Finding the biaxial strain in the (100) plane that gives GeSn3O8 (Immm) a chosen minimum direct gap

This search looks for the biaxial strain in the (100) plane that gives GeSn3O8 (Immm) a minimum direct gap of 0.89 eV. The tolerance is 0.01 eV. Each run uses PBEsol in VASP. Settings are fixed in advance. They are 0, +0.5, +1 and +1.5 %, and runs are possible at these only.

The opening run uses +1 %. It yields 0.81 eV.

That is too low. The direction is not yet known. A second run goes at 0 %. It gives 0.89 eV.

That is close enough to 0.89 eV. No further runs are needed.